# Matching a wanted mean nearest-neighbour distance for Nb5VN3 (Cm) by adjusting the biaxial strain in the (001) plane

For Nb5VN3 (Cm), which biaxial strain in the (001) plane brings the mean nearest-neighbour distance to 2.100 Å, within 0.001 Å? Each trial is a PBE calculation in VASP. The available settings are -1.5, -0.75, 0, +0.75 and +1.5 %. There are no runs at any other setting.

First run, at 0 %: 2.106 Å.

We know that stretching a crystal usually moves its atoms apart. With the current value too high, that points to −0.75 %, and the run there gives 2.100 Å.

This lies within the tolerance of the target, and the search is done.